## Determination of the strain along [100] under uniaxial stress at which AlGa6InN8 (Cm) attains a given minimum direct gap

The minimum direct gap of AlGa6InN8 (Cm) is to be brought to 1.58 eV, with a tolerance of 0.02 eV, by varying the strain along [100] under uniaxial stress. All values are obtained from PBEsol calculations in VASP. It is assumed that runs are possible at -3, -1.5, 0, +1.5 and +3 % and at no other settings.

The search is begun at 0 %, where 1.49 eV is found.

As the result lies too low and one run gives no direction, a second calculation is carried out at +3 %. It yields 1.27 eV.

A straight line through the last two runs reaches the target at about -1.2 %. The nearest available setting is -1.5 %, which gives 1.59 eV.

This is within the tolerance, and the search is ended.